The aim is to find, among 11 crystals that contain zinc, one with an effective hole mass of 0.367 mₑ, within 0.010 mₑ. Candidates are calculated one by one with GLLB-SC in GPAW 26.7.0. Before these calculations, all structures had been relaxed with PBEsol. Earlier calculations provide these minimum direct gaps for the candidates:

```
candidate      structure  minimum direct gap (eV)
BaZn2P2            P-3m1                     1.32
ZnS               P6_3mc                     3.79
Zn2Cd4Te5Se         Pmm2                     1.41
ZnCd3Se4              Cm                     1.57
ZnBeCd4Te4Se2       P3m1                     1.04
MgZn2CdSe4            Cm                     2.42
Zn3HgSe2S2          Amm2                     1.73
SrZnCdAs2           P3m1                     0.53
MgZnTeSe             R3m                     2.87
Zn3CdSeS3             Pm                     2.89
ZnHgPbS3            P3m1                     1.90
```

Earlier results for crystals that contain zinc show that a larger minimum direct gap mostly goes with a larger effective hole mass. This guides the choice. The first run, on ZnS, yields 0.450 mₑ. The value exceeds the target, which points to a smaller minimum direct gap. Zn3CdSeS3, with 2.89 eV, gives 0.459 mₑ. The result for Zn3CdSeS3 moved away from the target, against the rule of thumb, so the minimum direct gap is not all that counts. The search goes on. Since the result lies above the target, MgZn2CdSe4 comes next, with a smaller minimum direct gap of 2.42 eV. Its value is 0.365 mₑ. That matches the target of 0.367 mₑ, so this is the crystal sought. The search ends after three runs.